Worked example: choosing from crystals of 5 elements by effective electron mass

Here we search 13 crystals of 5 elements for an effective electron mass of 0.44 mₑ, allowing 0.02 mₑ either way. Every calculation is a PBE run in SIESTA 5.4.2, made for one candidate before moving on.

Earlier calculations have provided the band gap for every candidate. These are collected in the following table.

```json
[
  {"candidate": "NaZnCO3F", "structure": "P-6m2", "band gap (eV)": 2.011},
  {"candidate": "Cs2SnPbICl5", "structure": "Pmmm", "band gap (eV)": 1.217},
  {"candidate": "ZrSiGeSnO8", "structure": "P-1", "band gap (eV)": 1.738},
  {"candidate": "BaHfTiSnO6", "structure": "F-43m", "band gap (eV)": 2.319},
  {"candidate": "Cs2SnPbI3Cl3", "structure": "Pmmm", "band gap (eV)": 1.033},
  {"candidate": "Mg5ZnAl3GaO12", "structure": "Cm", "band gap (eV)": 2.865},
  {"candidate": "ZnCu4HgSi2Se8", "structure": "C2", "band gap (eV)": 0.312},
  {"candidate": "MgZn5Al3GaO12", "structure": "Cm", "band gap (eV)": 1.842},
  {"candidate": "LaYAlGaO6", "structure": "R3", "band gap (eV)": 4.470},
  {"candidate": "CaLiLaHf3O9", "structure": "P3m1", "band gap (eV)": 3.364},
  {"candidate": "Mg4Zr2SiSnN8", "structure": "P1", "band gap (eV)": 2.276},
  {"candidate": "Cs2AlInBrCl5", "structure": "I4mm", "band gap (eV)": 2.594},
  {"candidate": "NaLi2C3N3O3", "structure": "Cm", "band gap (eV)": 4.671}
]
```

Earlier results for crystals of 5 elements show that those with a larger band gap mostly have a larger effective electron mass. We use this to guide the choice.

1. For the first candidate, ZnCu4HgSi2Se8, we obtain an effective electron mass of 0.05 mₑ.
2. The result is below the target. The next candidate should have a larger band gap, and Cs2SnPbICl5, at 1.217 eV, gives 0.25 mₑ.
3. The straight line through the last pair of results reaches the target at a band gap of about 2.077 eV. We therefore take NaZnCO3F, whose band gap is 2.011 eV, and find 0.42 mₑ.

That matches the target of 0.44 mₑ, so this crystal is the one sought.